# A search through crystals of space group Imma that contain ruthenium for a wanted lattice parameter c

To find the crystal among 8 crystals of space group Imma that contain ruthenium whose lattice parameter c is 6.865 Å, within 0.080 Å, the candidates were calculated one by one with VASP 6.6.1 at the PBEsol level.

Each candidate is listed below together with its mean atomic mass, which was known in advance.

```
candidate	mean atomic mass (u)
CeCoRu	100
TiNbCoRu	75
NbCoRu	84
SrPtRu	128
CaRuO3	38
RuPbO3	71
SrRuO3	47
CeFeRu	99
```

Earlier results for crystals of space group Imma that contain ruthenium show that those with a higher mean atomic mass mostly also have a larger lattice parameter c, and this trend was used to guide the choice of candidates. The search begins with TiNbCoRu, for which the calculation gives 6.108 Å. This is too low, so the next candidate should have a higher mean atomic mass: CeFeRu, with a mean atomic mass of 99 u, which gives 7.441 Å. According to a straight line through the last two results, a mean atomic mass of about 89 u should meet the target. The closest of the remaining crystals is NbCoRu, with 84 u, which gives 6.892 Å. This value is sufficiently close to the target, so this crystal is the one the search was aiming for.